Which of 11 crystals that contain calcium comes to an entropy at 298 K of 37 J/(K·mol of atoms), within 1 J/(K·mol of atoms), is found by calculating the candidates one after another with PBEsol in VASP 6.6.1. The starting point is the mean nearest-neighbour distance of each candidate, which earlier calculations have already supplied:

```
candidate    structure  mean nearest-neighbour distance (Å)
SrCaCu4Si4        Cmmm                                 2.53
Ca2TeS          P4/mmm                                 3.00
Ca2PCl            R-3m                                 2.85
SrCa3F8          Pm-3m                                 2.38
CaNi2P2         I4/mmm                                 2.40
Ca2MgCd3Sb4         Cm                                 2.92
CaH2          fluorite                                 2.32
CaZn5           P6/mmm                                 2.66
CaZnC2O6           R-3                                 1.48
CaSe         rock salt                                 2.94
CaSi2             R-3m                                 2.62
```

Earlier results for crystals that contain calcium show that those with a larger mean nearest-neighbour distance mostly have a higher entropy at 298 K as well. This trend guides the choice among the candidates.

1. First in line is Ca2PCl, with a result of 32 J/(K·mol of atoms).
2. The result is below the target. Turning to a crystal with a larger mean nearest-neighbour distance, we pick Ca2TeS (3.00 Å) and get 37 J/(K·mol of atoms).

That result lies within the tolerance, which makes this crystal the one being sought. The search ends after two runs.